## Search among crystals that contain tantalum for a crystal with a set elastic constant C33

It is to be found which of 13 crystals that contain tantalum reaches an elastic constant C33 of 309 GPa to within 20 GPa. For this, r2SCAN calculations in the unnamed plane-wave code are run on one candidate at a time.

For each candidate, the formation energy has been determined in earlier calculations. These values are collected in the table below.

| candidate | formation energy (eV/atom) |
|---|---|
| Zr2TaC2N (P3m1) | −1.2014 |
| TaCo2Rh (P4/mmm) | −0.2377 |
| TiTaRu2 (P4/mmm) | −0.6106 |
| TaNbV2C4 (P4/mmm) | −0.5918 |
| TaNbGe (I4/mmm) | −0.3723 |
| TaNbN2 (P-6m2) | −1.3370 |
| TiTaAlMo (P4mm) | −0.3124 |
| HfTa2SiC4 (P3m1) | −0.1543 |
| TaAl3 (I4/mmm) | −0.3711 |
| TaGa3 (I4/mmm) | −0.2020 |
| ZrTaC2 (P-3m1) | −0.9080 |
| K3Ta2NbO9 (P4/mmm) | −2.8733 |
| TaMo2N3 (R32) | −0.7201 |

Among crystals that contain tantalum, a higher formation energy has mostly been found together with a lower elastic constant C33 in earlier results. The choice of the next candidate is guided by this.

A first calculation was made for TaGa3, giving 269 GPa. The value is too low. The search moves to a lower formation energy. For TaAl3, with −0.3711 eV/atom, the result is 302 GPa. With this result, the crystal sought is identified, and the search is stopped.